Calculations with PBEsol in the unnamed plane-wave code are used to find the isotropic strain that gives Al2O3 (corundum) an energy above the undeformed crystal of 59 meV/atom, with a tolerance of 3 meV/atom. Runs are available at -3, -2.25, -1.5 and -0.75 % and at no intermediate or further settings.

A first run at -0.75 % results in 3 meV/atom.

The result so far is too low. Since the energy rises as the crystal is deformed further, the next run used -2.25 %, which gave 32 meV/atom.

The last step went in the right direction but not far enough, so the next run is at -3 %. It gives 57 meV/atom.

The target is reached at -3 %, where the value is 57 meV/atom.